The question here is at which biaxial strain in the (001) plane the density of Sb2SeSI2 (Pmn2_1) reaches 5.53 g/cm³, within 0.01 g/cm³, and calculations with PET-MAD-S 1.6+D3(BJ) in UPET are used to answer it. Only the settings -3, -2, -1 and 0 % are open to calculation, which means that the value in question has to be located within this fixed set.

The search opens with a run at 0 %, which gives 5.43 g/cm³.

It is known that stretching a crystal usually lowers its density. With the current value too low, this fixes the side on which the search must continue, and the run with −2 % returned 5.53 g/cm³. With this value inside the tolerance, the search comes to an end.